Adjusting biaxial strain in the (001) plane to reach a target in-plane stress in MnFe3B4 (Pm)

This section finds the biaxial strain in the (001) plane at which the in-plane stress of MnFe3B4 (Pm) comes to 4.648 GPa, within 0.900 GPa, using calculations with PET-OMat-S in UPET. Calculations are available only at -2, -1, +1 and +2 %.

The first run, at −1 %, gives −4.521 GPa. So far the value is too low. It is known that more stretching needs more tensile stress, and this points to +2 % as the next setting. The calculation there gives 8.645 GPa. A linear estimate from the two latest runs gives about +1.1 %. Running at +1 %, the closest available setting, yields 4.371 GPa. The result is within the tolerance, and with that the search is complete after three runs.